The question here concerns SiC (wurtzite): what share of C replaced by Ge brings its lattice parameter a to 3.922 Å, give or take 0.040 Å? Calculations with PBEsol, carried out in the unnamed plane-wave code, provide the answer. The calculations, however, can only be carried out at 0, 16.7, 50, 83.3 and 100 %, and at no other settings.

Starting at 83.3 %, we obtain 3.752 Å. This is too low, and a single run does not tell us which way to move, so a second run is made at 16.7 %. It gives 3.205 Å. The direction proved wrong, so we go to the other side, to 100 %, where the result is 3.900 Å. That is within the tolerance around the target of 3.922 Å, which brings the search to an end.